Calculations with MACE-MPA-0 in MACE, one candidate at a time, are used to find which of 11 crystals of three elements has a maximum zone-centre phonon frequency without LO shift of 749.46 cm⁻¹, allowing 20.00 cm⁻¹.

What is known beforehand is the mean atomic mass of each crystal, listed in the table below.

| candidate | mean atomic mass (u) |
|---|---|
| Al4CoIr (P4/mmm) | 60 |
| TaZn2Ru (Heusler) | 103 |
| Hf2FePt3 (R-3m) | 166 |
| HfPtGe (half-Heusler) | 149 |
| Pb3Te2Se (P-3m1) | 159 |
| ZrGeO4 (Pmmm) | 38 |
| ScAgO3 (cubic perovskite) | 40 |
| Au6PdPt (P4/mmm) | 185 |
| CoPdSi2 (Pmn2_1) | 55 |
| FeCoPd2 (I-4m2) | 82 |
| Al2CoNi (Imm2) | 43 |

For crystals of three elements, previous calculations show that those with a higher mean atomic mass usually have a lower maximum zone-centre phonon frequency without LO shift, and the search makes use of this trend.

For Al4CoIr, the first crystal tried, the result is 365.10 cm⁻¹. Being too low, the result points towards a lower mean atomic mass, so ZrGeO4 is tried next. Its mean atomic mass is 38 u, and it yields 829.22 cm⁻¹. A straight line through the last two results puts the target at a mean atomic mass of about 42 u. Of the crystals left, Al2CoNi comes closest with 43 u, and it gives 347.80 cm⁻¹. The value lies below the target. A lower mean atomic mass is needed, and ScAgO3, with 40 u, gives 751.90 cm⁻¹. This is within the tolerance of the target value, so this crystal is the answer.